Finding the biaxial strain in the (001) plane that gives Ta2O5 (Pmm2) a target band gap

At what biaxial strain in the (001) plane does the band gap of Ta2O5 (Pmm2) come to 4.54 eV, within 0.01 eV? To find out, we ran PBE0@PBE calculations in GPAW at several settings. Before these calculations, all structures were relaxed with PBE. Because runs can only be done at -2, -1, 0, +1 and +2 %, the question has to be settled at one of these settings.

At 0 %, the first calculation yields 4.47 eV. That is below the target. To see which way the value moves, we also ran at +2 % and obtained 4.32 eV. Fitting a straight line through the two most recent results gives about -0.9 %, and the nearest setting, -1 %, yields 4.54 eV. The result is within the tolerance, which completes the search after three runs.